Searching crystals of space group R-3m for a target minimum direct gap

Which of 13 crystals of space group R-3m had a minimum direct gap of 1.60 eV, within 0.30 eV? To find out, we calculated the minimum direct gap of one candidate at a time, using HSE06 in VASP 6.6.1. The structures used here came from an earlier relaxation with PBEsol. To guide the search, we used the mean atomic mass, which was already known for all candidates. The table below gives it.

```
candidate   mean atomic mass (u)
Na6BiP                        47
Cu3AuO2                       70
CsMgCl3                       53
Sr2IN                         79
Sc2AlInN4                     36
Zn2Al3GaO8                    29
SrCa2P2O8                     28
KLuF4                         48
K4BrCl3                       43
SrPb2P2O8                     53
AlCuO2                        31
Pb4SeS3                      125
NaBiSe2                       97
```

Among crystals of space group R-3m, a higher mean atomic mass had mostly gone together with a smaller minimum direct gap in earlier results. This pattern helped us decide which candidate to try.

As the first candidate we took K4BrCl3. The result was 5.91 eV.

The last value was too high, so we looked for a higher mean atomic mass. With 97 u, NaBiSe2 fit, and it gave 1.88 eV.

Since this matched the target of 1.60 eV closely enough, we had found the crystal we wanted.